### Search over biaxial strain in the (001) plane for a target mean nearest-neighbour distance in Nb (bcc)

The aim is to find the biaxial strain in the (001) plane at which the mean nearest-neighbour distance of Nb (bcc) reaches 2.8694 Å, within 0.0010 Å. This is determined by calculations with r2SCAN in VASP 6.6.1. Only the settings -1, 0, +1 and +2 % can be used for the runs.

An initial calculation at 0 % resulted in 2.8608 Å. As the result is too low and stretching a crystal usually moves its atoms apart, the search was moved accordingly. With +2 %, 2.8775 Å was obtained. A straight line through the last two runs reaches the target at about +1.0 %. The nearest available setting, +1 %, gave 2.8694 Å. This is within the tolerance of the target, and the search was ended after three runs.